# Searching films that contain arsenic for a given electron affinity

We have 10 films that contain arsenic and want the one whose electron affinity is 4.073 eV, give or take 0.020 eV. Using PBE+D4 in VASP, we compute the electron affinity candidate by candidate. Before these calculations, the crystal structures were relaxed with a different method, PBEsol.

Here is the band gap for each candidate, taken from earlier calculations.

```
candidate	crystal structure	film	band gap (eV)
GaAlAs2(11-20)	P3m1	4.0 Å	1.898
GaAs(11-20)	wurtzite	10.0 Å	1.221
LiInAsCl(11-20)	R3m	4.2 Å	2.182
In2AsN(110)	–	9 Å, N at the surface	0.164
In2SbAs(110)	–	9 Å, Sb at the surface	0.643
In3Sb2As(010)	Imm2	13.5 Å	0.364
Ga3Sb2As(100)	I-4m2	8.4 Å	0.445
GaInAsP(11-20)	P3m1	4.1 Å	1.744
In2AsP(11-20)	R3m	10.6 Å	0.914
AlBBiAs(11-20)	R3m	3.9 Å	1.069
```

Earlier results give a guide for films that contain arsenic: when the band gap is larger, the electron affinity is mostly smaller.

The first candidate, GaAlAs2(11-20), comes out at 3.710 eV. Below the target, so we choose GaAs(11-20), whose band gap of 1.221 eV is smaller, and obtain 3.849 eV. Too low, so we move to a smaller band gap and try In2SbAs(110) (0.643 eV), which gives 3.782 eV. This goes against the rule of thumb: In2SbAs(110) takes us further from the target. The band gap is only part of the story, so we keep looking. Since the result is below the target, we pick In2AsN(110), with a smaller band gap of 0.164 eV. Result: 4.617 eV. By a linear estimate, the target should sit at a band gap near 0.476 eV. So we try Ga3Sb2As(100), whose band gap of 0.445 eV is closest, and obtain 4.077 eV. This is the crystal we were looking for, found after five runs.